Calculations with PET-OMat-S in UPET 0.3.1, made for one candidate at a time, are used to identify which of 10 crystals that contain phosphorus has a density of 5.02 g/cm³, within 0.10 g/cm³. The mean atomic mass is already known for every candidate and is listed below.

| candidate | structure | mean atomic mass (u) |
|---|---|---|
| ScB2P3 | Cmcm | 27 |
| Ga5In2Sb5P2 | Cm | 89 |
| Al2In3AsP2N2 | Pm | 56 |
| Ge4P5N3 | R3 | 41 |
| Ti2PBr | P-6m2 | 52 |
| GaIn4Sb2P3 | R3m | 87 |
| CuPTe2 | R-3m | 87 |
| Al3AsP2 | Cm | 36 |
| Ag3PS3 | R3c | 64 |
| NbMnP | Pnma | 60 |

Earlier results for crystals that contain phosphorus show that those with a higher mean atomic mass mostly have a higher density, and this guides the choice.

The first candidate is NbMnP, with a calculated density of 7.50 g/cm³.

The value is above the target. Moving to a lower mean atomic mass, the search turns to ScB2P3 (27 u), which gives 3.09 g/cm³.

A linear estimate puts the target at a mean atomic mass of about 41 u. Of the remaining crystals, Ge4P5N3 is nearest, at 41 u, and it yields 4.58 g/cm³.

From a straight line through the two latest points, a mean atomic mass of about 45 u is expected to meet the target. Next comes Ti2PBr, whose mean atomic mass of 52 u is the closest available, with a result of 4.96 g/cm³.

Since its value falls within the tolerance, this crystal is the one sought.